# Crystals of space group P4/nmm selected by elastic constant C13

Calculations with MACE-MPA-0 in MACE, carried out for one candidate at a time, are used to find which of 11 crystals of space group P4/nmm has an elastic constant C13 of 18.90 GPa within 4.00 GPa. The table below lists the mean nearest-neighbour distance of each candidate, taken from earlier calculations.

```
candidate,mean nearest-neighbour distance (Å)
TaNbN,2.19
KCeTiO4,2.10
CoPd2IrGe2,2.42
TiWSi4,2.61
TaNiGe,2.48
ZrSiSe,2.71
TiNiGe,2.49
ZrSiO,2.29
VMnP,2.38
BaMgGa,3.13
ZrSiS,2.62
```

The choice of candidates rests on a trend seen in earlier results for crystals of space group P4/nmm, where a larger mean nearest-neighbour distance mostly comes with a lower elastic constant C13. For the first candidate, CoPd2IrGe2, the calculation gives 125.59 GPa. Since the result is too high, BaMgGa is chosen next for its larger mean nearest-neighbour distance (3.13 Å). Its calculation yields 17.88 GPa. With its result inside the tolerance, this crystal is the one sought, and no further candidates are examined.